The question is which of 9 crystals of space group Cm that contain phosphorus has a Young's modulus within 7.0 GPa of 257.4 GPa. PET-OMAD-S calculations in UPET are done for one candidate at a time. From earlier calculations, the formation energy of each candidate is known. The values are given in the following table.

```
candidate    formation energy (eV/atom)
AlB5P6                          -0.3098
Al4Sb2AsP                       -0.2784
Al2InSbP2                       -0.2983
Ga2In4As3P3                     -0.2302
Al2InAsP2                       -0.4088
TaNbP2                          -1.0675
Ga7As3P4                        -0.3594
Al2InBiP2                       -0.2102
AlIn5As3P3                      -0.2442
```

The choice was guided by earlier results for crystals of space group Cm that contain phosphorus, in which a higher formation energy mostly comes with a lower Young's modulus.

AlIn5As3P3 is calculated first. Its Young's modulus is 74.2 GPa. Since the value is too low, the next candidate should have a lower formation energy. TaNbP2 (-1.0675 eV/atom) is chosen and gives 255.8 GPa. The target is met by TaNbP2, with a value of 255.8 GPa.